For In5Ni2Ag2Bi (P3m1), we search for the pressure that gives a volume per atom of 19.767 Å³, within 0.020 Å³, using LDA as implemented in CP2K. We compute this quantity only at 0, 0.5, 1, 1.5 and 2 GPa.

A first calculation at 0 GPa gives 20.147 Å³. Because pressure lowers the volume per atom and the present value is too high, we choose 1 GPa as the next setting. It gives 19.899 Å³. A linear estimate from the last two runs puts the target near 1.53 GPa, so we run at 1.5 GPa, the closest available setting, and obtain 19.778 Å³. With this value inside the tolerance around the target of 19.767 Å³, the search concludes.